This search covers 11 crystals of space group I4/mmm. The goal is a minimum direct gap of 4.6 eV within 0.1 eV, and we calculate candidates one at a time using PBEsol in ABINIT 10.8.3.

We already have the formation energy for all candidates from earlier calculations. Here they are:

| candidate | formation energy (eV/atom) |
|---|---|
| Sc2AlN3 | −1.77 |
| Rb2Li2Br2O | −1.57 |
| Li2MgTa2O7 | −2.61 |
| Sc2InN3 | −1.32 |
| K2HgF4 | −2.20 |
| Cs2HgF4 | −2.25 |
| Rb2HgF4 | −2.21 |
| Li2Nb2PbO7 | −2.38 |
| Sr2SiO4 | −2.95 |
| Ba3SO2 | −2.26 |
| Sc2GaN3 | −1.42 |

For crystals of space group I4/mmm, earlier calculations suggest that the formation energy and the minimum direct gap tend to move in opposite directions: a higher formation energy mostly means a smaller minimum direct gap. That guides which candidate to try.

The search begins with Ba3SO2. Its minimum direct gap is 1.8 eV.

That is too low, so a crystal with a lower formation energy is next: Sr2SiO4, whose formation energy is −2.95 eV/atom. It gives 4.6 eV.

So this is the one, and no further candidates need checking.